**Search over strain along [001] under uniaxial stress for a specified uniaxial stress of CoPt2Rh (C2/m)**

Using SevenNet-l3i5 in SevenNet, runs on CoPt2Rh (C2/m) are made at several values of strain along [001] under uniaxial stress until the uniaxial stress comes to 3.84 GPa, within 0.40 GPa. No settings other than -2, -1, +1 and +2 % could be computed in this series.

Starting at -2 %, the calculation yielded -3.80 GPa. Given that more stretching needs more tensile stress, a value that is too low indicates on which side the next setting should lie. Accordingly, -1 % was chosen and gave -1.93 GPa. The last two results, joined by a straight line, indicate roughly +2.1 %. At +2 %, the closest setting, the result was 3.66 GPa. This result falls within the accepted tolerance around the target of 3.84 GPa. No further setting was tested.